There are 12 crystals that contain platinum to choose from. The aim is a bulk modulus of 165 GPa, within 6 GPa. Candidates are calculated one after the other with MACE-MPA-0 in MACE 0.3.16. For each candidate, the formation energy has already been calculated. We collect these values here.

```
candidate       structure  formation energy (eV/atom)
Fe2Co3Pt3            Pmmm                       −0.15
La2AlPtSi2           Imm2                       −0.94
NbPtIrW              Pmm2                       −0.43
CoPt3Ge4               Pm                       −0.43
Co4NiPt2             C2/m                       −0.01
FeNiPt2              Pmmm                       −0.20
HfPtGe       half-Heusler                       −0.98
Na2Pt4Se3S3            Cm                       −0.59
FeNiPdPt             Pmm2                       −0.13
MnFeNi9Pt            P4mm                       −0.09
Co3Ni4Pd8Pt           R3m                        0.06
Ni5PtSi4Ge2            Pm                       −0.36
```

The choice is guided by a trend. For crystals that contain platinum, those with a higher formation energy mostly show a higher bulk modulus. A first calculation, for CoPt3Ge4, gives a bulk modulus of 150 GPa. Too low. We move to a higher formation energy and select Ni5PtSi4Ge2, with −0.36 eV/atom. There the value is 163 GPa. With this result the target is met. The search ends here.